The search ran over 11 crystals of space group P-6m2, looking for a minimum optical phonon frequency of 104.7 cm⁻¹ within 7.0 cm⁻¹. Candidates were calculated one after another with HSE06 in the unnamed plane-wave code.

Here is the bulk modulus for each candidate, as known from earlier calculations.

| candidate | bulk modulus (GPa) |
|---|---|
| RuMoGe | 266.1 |
| LaAlGa | 68.2 |
| Ti3MoN4 | 317.9 |
| VRuGe | 234.5 |
| Sr2NiCuSb2 | 55.0 |
| TaRuGe | 246.2 |
| V3MoN4 | 386.3 |
| Sr2NiCuP2 | 75.3 |
| NbRuGe | 235.3 |
| Sr2NiCuAs2 | 66.2 |
| Ta3MoN4 | 374.4 |

Among crystals of space group P-6m2, earlier results showed a higher bulk modulus mostly going with a higher minimum optical phonon frequency, and that guided which candidate we picked.

The first candidate was Sr2NiCuSb2, and its minimum optical phonon frequency came out as 61.4 cm⁻¹. The value was too low. Next came Sr2NiCuP2, a crystal with a higher bulk modulus (75.3 GPa), and it gave 93.8 cm⁻¹. To bring the value up, the next pick had a higher bulk modulus. It was VRuGe, whose bulk modulus was 234.5 GPa, and the result was 80.1 cm⁻¹. This time the rule of thumb failed. VRuGe took us further from the target, so the bulk modulus was not all that counted. We kept going. Since the result was below the target, we moved to a higher bulk modulus and took RuMoGe (266.1 GPa), which gave 105.8 cm⁻¹. This was the crystal we wanted, so we stopped there.